The question is which of 14 crystals of space group Pm has a minimum direct gap of 1.087 eV, within 0.080 eV. I calculate the minimum direct gap with PBE+D3(BJ) in CP2K, one candidate at a time. From earlier calculations, the candidates have the following values of mean nearest-neighbour distance.

```
candidate    mean nearest-neighbour distance (Å)
Cd3HgSe4                                  2.6553
Si2Ge3SnN8                                1.8092
Bi2Sb2Te5S                                2.9752
SiGeSn2O8                                 1.9113
Al3InAs2P2                                2.4241
Zn3HgSe4                                  2.4783
Bi3SbTe6                                  3.0765
In4SeS3                                   2.5635
GeSn5N8                                   1.9981
Sb4Te4SeS                                 2.9229
GaIn3S4                                   2.4641
BiSb3Te2Se4                               2.8726
Si3Ge2SnN8                                1.7808
Zn4Te2SeS                                 2.4467
```

Earlier results for crystals of space group Pm show that those with a larger mean nearest-neighbour distance mostly have a smaller minimum direct gap, and I use that to guide the choice. For Si3Ge2SnN8, the first candidate, the minimum direct gap comes out at 2.673 eV. The value is too high. Next is Cd3HgSe4, with a larger mean nearest-neighbour distance of 2.6553 Å, and it gives 0.149 eV. Going by a straight line through the last two results, the target lies near a mean nearest-neighbour distance of 2.3303 Å. The closest remaining candidate is Al3InAs2P2, at 2.4241 Å, which gives 1.151 eV. This meets the target 1.087 eV within the tolerance, and the search ends with this crystal.